The task is to find, among 10 crystals that contain sodium, a crystal whose electronic permittivity is 3.94 within 0.20. Each candidate is calculated in turn with LDA, using VASP 6.6.1. Table: band gap for each candidate, taken from earlier calculations.

```
candidate             band gap (eV)
Na3ClO (Pm-3m)                 2.16
NaBiF4 (R-3m)                  4.44
Na2Se (antifluorite)           2.05
NaTaO2 (P6_3/mmc)              1.49
KNaTe (P4/nmm)                 2.02
Cs2NaYF6 (Fm-3m)               7.36
Na3PS4 (P-42_1c)               1.97
KNaH4N2 (Pm)                   1.91
NaLi2As (Heusler)              1.02
NaICl2 (R-3m)                  1.94
```

Guide for the search: in earlier results for crystals that contain sodium, a larger band gap mostly came with a lower electronic permittivity.

First comes KNaTe, whose electronic permittivity is 4.47. The result is too high. With a larger band gap of 2.16 eV, Na3ClO is next and gives 2.97. Too low, so we move to a smaller band gap. For Na2Se, with 2.05 eV, the result is 4.01. Its value matches the target of 3.94 within the tolerance, so this is the crystal we were looking for.